Finding a given surface energy within films with (110) faces

Among 12 films with (110) faces, one with a surface energy of 0.492 J/m², within 0.050 J/m², is sought. Each candidate gets a separate PET-OMat-S+D3(BJ) calculation in UPET 0.3.1. Earlier calculations give the mean nearest-neighbour distance of each candidate:

```
candidate,crystal structure,film,mean nearest-neighbour distance (Å)
ZnO(110),zinc blende,4.9 Å,1.915
In2GeTe(110),I-42d,6.8 Å,2.727
CsCl(110),rock salt,12.5 Å,3.420
ZrO2(110),I4_1/amd,5.7 Å,1.972
CdSe(110),zinc blende,11.0 Å,2.624
CdS(110),zinc blende,6.3 Å,2.495
HgS(110),zinc blende,18.7 Å,2.527
CaB6(110),Pm-3m,14.7 Å,1.845
Sc4InN5(110),I4/mmm,9.1 Å,2.198
CuInS2(110),I-42d,3.9 Å,2.314
VCrO4(110),Cmcm,4.6 Å,1.822
SiO2(110),I-4,12.3 Å,1.605
```

In earlier results for films with (110) faces, those with a larger mean nearest-neighbour distance mostly have a lower surface energy. The choice of candidate follows this trend.

The search starts with VCrO4(110), which gives 0.624 J/m².

This is too high, so the next candidate has a larger mean nearest-neighbour distance: ZnO(110), at 1.915 Å. It gives 1.251 J/m².

The value of ZnO(110) went the wrong way, so the mean nearest-neighbour distance does not settle the result on its own. The search continues. Since the result lies above the target, CuInS2(110) comes next, with a larger mean nearest-neighbour distance of 2.314 Å. Its value is 0.587 J/m².

A straight line through the last two results puts the target at a mean nearest-neighbour distance of about 2.371 Å. Of the remaining candidates, CdS(110) comes nearest, at 2.495 Å, and gives 0.583 J/m².

The value exceeds the target, which points to a larger mean nearest-neighbour distance. CdSe(110), with 2.624 Å, gives 0.458 J/m².

That matches the target of 0.492 J/m², so this is the crystal sought. The search ends after five runs.